The aim of this part of the work was to locate the biaxial strain in the (001) plane for which the mean nearest-neighbour distance of Hg5Te3Se2 (R3m) equals 2.7602 Å within a tolerance of 0.0010 Å. The calculations were carried out with PBEsol in CP2K 2026.2. Since runs are possible only at 0, +1, +2 and +3 %, the answer is restricted to these values.

We began at 0 %, where the calculation yields 2.7423 Å. It is known that stretching a crystal usually moves its atoms apart. As the current result was too low, this pointed to +2 % as the next setting, and the run there gave 2.7597 Å. The result is thus within the tolerance, and the search concluded after two runs in total.